## Selecting a crystal with a target density from crystals that contain oxygen

To identify a crystal with a density of 13.18 g/cm³ (tolerance 0.30 g/cm³) among 13 crystals that contain oxygen, PBE calculations were run in VASP for one candidate at a time. The search was guided by the known mean atomic mass of each candidate, given in the table below.

| candidate | structure | mean atomic mass (u) |
|---|---|---|
| SiGeO4 | P4_2/mnm | 27.45 |
| SnO | Cmce | 67.35 |
| La3O2 | Pm-3m | 89.75 |
| Li2O | I4/mmm | 9.96 |
| MgZn2O3 | C2/m | 33.84 |
| Be3Cd2O3 | P6/mmm | 37.48 |
| BaFeO3 | cubic perovskite | 48.23 |
| Li4ZrO3 | F-43m | 20.87 |
| Hf4O3 | P2/m | 108.85 |
| SrIn4O3 | Im-3m | 74.36 |
| LuY3O2 | P4mm | 78.95 |
| GeSn2O2 | I4/mmm | 68.41 |
| HfO3 | Cu3Au type | 56.62 |

Candidates were selected using the trend found earlier for crystals that contain oxygen: a higher mean atomic mass mostly came with a higher density.

1. A first calculation for LuY3O2 yielded a density of 5.89 g/cm³.
2. Since the value fell short of the target, the next candidate had a higher mean atomic mass. This was Hf4O3 (108.85 u), which gave 13.35 g/cm³.

This crystal met the requirement, and the search ended after two runs.